Matching a required shear modulus within crystals that contain zirconium

Target: shear modulus of 23 GPa (tolerance 5 GPa). Candidates: 14 crystals that contain zirconium. Method: PET-OMAD-S, UPET, one candidate per run. For each candidate, the formation energy from earlier calculations is listed below.

| candidate | structure | formation energy (eV/atom) |
|---|---|---|
| Sc3ZrN4 | Pm-3m | -2.11 |
| Zr5CN4 | C2/m | -1.80 |
| SrZrB4C4 | P4/m | -0.29 |
| ZrHfSiGe | Pm | -0.89 |
| ZrSiGeC | P3m1 | -0.11 |
| ZrHf2MoSi8 | C222 | -0.60 |
| Zr3Hf | Imm2 | 0.00 |
| CaZrBi2 | R-3m | -0.60 |
| ScZr3N4 | Pm-3m | -2.04 |
| ZrTa3C4 | Pm-3m | -0.77 |
| ZrTi2C3 | I4/mmm | -0.85 |
| Zr4HfTi2NbSi8 | Pm | -0.92 |
| ZrTiMo2Si4 | Pmm2 | -0.42 |
| ZrTa2 | Fmmm | 0.08 |

Trend used for selection, valid for crystals that contain zirconium: a higher formation energy usually goes with a lower shear modulus, according to earlier results.

ZrTi2C3 is calculated first. Result: 157 GPa.

The result exceeds the target. The next choice, ZrTa2, has a higher formation energy of 0.08 eV/atom and gives 22 GPa.

The crystal sought has been found, after two runs.